A crystal with a band gap of 1.7 eV, within a tolerance of 0.2 eV, is sought among 11 crystals of 5 elements. Calculations are performed one crystal at a time, with HSE06@PBE in GPAW. The crystal structures used here had previously been relaxed with PBEsol. The mean atomic mass is known for all candidates, as shown in the table.

| candidate | structure | mean atomic mass (u) |
|---|---|---|
| SrZr2Nb2Pb2O12 | R-3m | 56 |
| BaCaZrHfO6 | Pmmm | 54 |
| Rb2SnPbIBr5 | Pmmm | 102 |
| Ba4Zr2SnPbO12 | I4/mmm | 62 |
| K3NaTeSeO6 | P3 | 37 |
| Li3Mg2AgC4O12 | P1 | 19 |
| CsRbGa2BrCl5 | Imm2 | 61 |
| AlGaIn5BP8 | Pm | 58 |
| KPbIBrCl | Pmmm | 98 |
| BaSrZrHfO6 | P4_2/mmc | 59 |
| CsRbSn2Pb2O7 | P3 | 76 |

Among crystals of 5 elements, a higher mean atomic mass has mostly been found together with a smaller band gap in earlier results, and the search is guided accordingly.

A first calculation for Ba4Zr2SnPbO12 gave a band gap of 2.8 eV. Since the value was above the target, CsRbSn2Pb2O7 was tried next, with a higher mean atomic mass of 76 u. The result was 3.9 eV. Contrary to expectation, CsRbSn2Pb2O7 gave a result further from the target, so the mean atomic mass cannot serve as the sole guide. Further candidates are considered. To bring the value down, the search moved to a higher mean atomic mass: Rb2SnPbIBr5, with 102 u, gave 1.1 eV. A straight line through the last two results put the target at a mean atomic mass of about 96 u. Of the remaining candidates, KPbIBrCl came nearest (98 u) and gave 1.8 eV. The value falls within the tolerance, so the search was stopped at this crystal.